A band gap of 0.58 eV, within 0.04 eV, was sought among 12 crystals that contain indium by calculating one candidate at a time with HSE06 in PySCF. Before the present calculations, all structures had been relaxed using r2SCAN.

The candidates are listed below together with their known mean atomic mass.

```
candidate,structure,mean atomic mass (u)
InB3As4,P-43m,56
In2AsP,Pmn2_1,84
InAs,zinc blende,95
GaInSb2,P-4m2,107
LiInSi,half-Heusler,50
GaIn3N4,P3m1,59
AlInCu2O4,P2/m,42
In2AsP,R3m,84
AlInBiP,P3m1,95
GaIn3N4,P-4m2,59
InP,zinc blende,73
AlIn3Sb2As2,C2,96
```

For crystals that contain indium, earlier results indicate that the band gap is mostly smaller where the mean atomic mass is higher. This was taken into account when the candidates were chosen. The first candidate is InB3As4, whose band gap was calculated as 0.65 eV. As the value exceeded the target, GaIn3N4 (P-4m2), whose mean atomic mass is higher at 59 u, was calculated next and gave 0.71 eV. For GaIn3N4 (P-4m2), the value departed from the target, showing that the mean atomic mass is not all that matters. The search went on. As the value exceeded the target, InP, whose mean atomic mass is higher at 73 u, was calculated next and gave 1.23 eV. The calculation for InP contradicted the rule of thumb by moving away from the target. Other factors besides the mean atomic mass are therefore involved, and the search was continued. A crystal with a higher mean atomic mass was needed after this high value, and AlIn3Sb2As2, at 96 u, was calculated, giving 0.59 eV. This crystal was therefore identified as the one sought, after four runs.